Among 10 crystals that contain gallium, we look for one with a Young's modulus of 350.0 GPa, within 5.0 GPa, calculating the Young's modulus with PET-MAD-S 1.6 in UPET 0.3.1 for one candidate at a time. Earlier calculations give the volume per atom for every candidate, as summarised in the following table.

```
candidate,structure,volume per atom (Å³)
AlGaBiP,Pmm2,25.75
AlGaIn2P4,Pm,22.91
Ga13C2,R-3m,19.48
Mg2GaAgSe2S2,Pmn2_1,23.86
Ga2In4Sb3As3,P3m1,29.73
AlGa3P2N2,Cm,15.55
Sc5GaN6,P2/m,11.00
Al2Ga4SbN5,Pm,13.26
GaIn4As2N3,R3m,19.08
GaCuS2,P3m1,18.84
```

In earlier results for crystals that contain gallium, candidates with a larger volume per atom mostly had a lower Young's modulus, so we let the volume per atom steer the search.

Calculating GaIn4As2N3 first, we find a Young's modulus of 77.0 GPa.

The result falls short of the target, which points to a smaller volume per atom. We therefore take Al2Ga4SbN5 (13.26 Å³) and obtain 192.6 GPa.

Since the value is too low, the next candidate should have a smaller volume per atom. We chose Sc5GaN6, with 11.00 Å³, and found 353.3 GPa.

This is within the tolerance of the target value, so this crystal is the one we were looking for, found after three runs.